This memo describes a search for the strain along [111] under uniaxial stress at which ZnGa2O4 (spinel) has a density of 6.054 g/cm³, within 0.006 g/cm³. Each run is a calculation with PBEsol in VASP. The available settings are limited to 0, +1.2, +2.4 and +3.6 %, and no runs are possible between or beyond them.

We start at 0 %, which gives 6.130 g/cm³. So far the result is too high. It is known that stretching a crystal usually lowers its density, and this points to +2.4 % as the next setting. That run gives 6.056 g/cm³. That is within the accepted range of the target, so the search finishes here.